## Searching crystals of space group R-3m for a target volume per atom

The task is to find which of 13 crystals of space group R-3m has a volume per atom of 11.4 Å³, to within 0.6 Å³. We work through the candidates one by one. The calculations use r2SCAN in VASP.

We already know the mean atomic mass for all candidates. The table shows these values.

| candidate | mean atomic mass (u) |
|---|---|
| InHg | 157.70 |
| NaAsF4 | 28.98 |
| Sr3Tc2O8 | 44.99 |
| Al6C3N2 | 20.54 |
| ZrTi2WC4 | 52.36 |
| LiAlO2 | 16.48 |
| LuTlS2 | 110.87 |
| Y2Sc5N7 | 35.76 |
| KYO2 | 40.00 |
| K2LiLuCl6 | 47.28 |
| LiMoS2 | 41.75 |
| InAg | 111.34 |
| GaAgTe2 | 108.20 |

Earlier results for crystals of space group R-3m show a trend. Those with a higher mean atomic mass mostly have a larger volume per atom. I used this to choose the next candidate. Our first candidate is Sr3Tc2O8, with a calculated volume per atom of 14.9 Å³. Since the result is too high, we look for a lower mean atomic mass. Al6C3N2 has 20.54 u. Its result is 11.2 Å³. This is within the tolerance. So this crystal is the one, found after two runs.